Target: a density of 9.482 g/cm³ (tolerance 0.200 g/cm³) among 11 crystals of space group P4/nmm that contain antimony. I run PBEsol in VASP 6.6.1 on one candidate after another.

The mean atomic mass is already known for every candidate:

| candidate | mean atomic mass (u) |
|---|---|
| ZrGeSb | 95.20 |
| KMnSb | 71.93 |
| BaZnSbF | 85.87 |
| NaCaSb | 61.61 |
| Co2Sb | 79.88 |
| ZnSbAsO | 69.52 |
| CaZnSbF | 61.55 |
| YAuSb2 | 132.35 |
| YAgSb2 | 110.07 |
| Sb2POF | 61.90 |
| SrZnSbF | 73.44 |

For crystals of space group P4/nmm that contain antimony, earlier results suggest that the density is mostly higher where the mean atomic mass is higher. I pick candidates on that basis.

The first crystal I calculate is CaZnSbF, with a density of 5.251 g/cm³. Too low. I switch to a higher mean atomic mass, choosing YAgSb2 at 110.07 u: 7.794 g/cm³. Since the value is too low, I pick YAuSb2, whose mean atomic mass is higher at 132.35 u. Result: 9.445 g/cm³. It matches 9.482 g/cm³ within the tolerance, so this is the crystal I wanted.